**The mean nearest-neighbour distance of crystals that contain yttrium and a search for a target value**

There are 11 crystals that contain yttrium to choose from, and the one wanted has a mean nearest-neighbour distance of 1.9808 Å, to within 0.0300 Å. Its mean nearest-neighbour distance is found by calculations with SevenNet-0 in SevenNet 0.13.0, done for one candidate after another. Each candidate's mean atomic mass is known in advance and appears in the table below.

```
candidate          mean atomic mass (u)
La3YSc4O12 (Pm)                   43.87
YRu2 (P6_3/mmc)                   97.02
NaYBi (I4/mmm)                   106.96
YAl4N5 (I4/m)                     26.69
Y3AlO6 (R3)                       38.97
Na3YF6 (Fm-3m)                    27.19
Y2O3 (P2_1/m)                     45.16
Y3TaO7 (C222_1)                   50.88
LaYSc2O6 (Pmn2_1)                 41.37
YInN2 (C2/m)                      57.94
YScO3 (R3)                        36.37
```

For crystals that contain yttrium, previous calculations suggest that a higher mean atomic mass usually goes together with a larger mean nearest-neighbour distance. The search made use of this trend. Starting with YRu2, the mean nearest-neighbour distance comes out as 2.7790 Å. This is too high, so the next candidate has a lower mean atomic mass: Y3AlO6, with 38.97 u. It gives 2.0583 Å. A straight line through the two latest results points to a mean atomic mass near 32.73 u. The remaining candidate closest to this is YScO3 (36.37 u). The calculation yields 2.1429 Å. The result for YScO3 moved away from the target, against the rule of thumb, so the mean atomic mass is not all that counts. The search goes on from here. Since the result is above the target, a crystal with a lower mean atomic mass is chosen next. This is YAl4N5, whose mean atomic mass is 26.69 u, and it gives 1.9718 Å. This matches the target of 1.9808 Å within the tolerance, so the search among the crystals ends here.